This search covers 14 crystals that contain barium. We seek a volume per atom of 35.350 Å³ within 0.600 Å³. Each candidate is calculated in turn with PBEsol in the unnamed code.

The mean atomic mass is known for every candidate. It is listed below.

| candidate | structure | mean atomic mass (u) |
|---|---|---|
| BaTiS4 | C2/c | 52 |
| Ba2CrHgS4 | P4/mmm | 82 |
| Ba2VCrO6 | P4/mmm | 47 |
| BaTiO3 | R3m | 47 |
| BaSr3Nb2Al2O12 | I4mm | 42 |
| Ba2ScCu3O7 | Pmmm | 48 |
| BaZrS3 | P6_3/mmc | 65 |
| Ba3Zr2TiO9 | P-3m1 | 52 |
| Ba2NbAlO6 | P4/mmm | 49 |
| BaMnF6 | R-3m | 38 |
| Ba2SrCaO8 | Immm | 44 |
| Ba4Cl5F3 | Pm | 65 |
| BaSrSbCl | P4/mmm | 96 |
| Ba2Mn2As2O | P6_3/mmc | 79 |

This trend holds for crystals that contain barium in earlier results: a higher mean atomic mass mostly means a larger volume per atom. It guides the next choice. The first candidate is BaSr3Nb2Al2O12. Its volume per atom comes out at 12.127 Å³. Below the target, the search moves to a higher mean atomic mass and takes Ba2CrHgS4 (82 u). This gives 28.149 Å³. Since the value is too low, we try BaSrSbCl. Its mean atomic mass of 96 u is higher. The result is 35.414 Å³. This crystal is the one sought, and the search stops.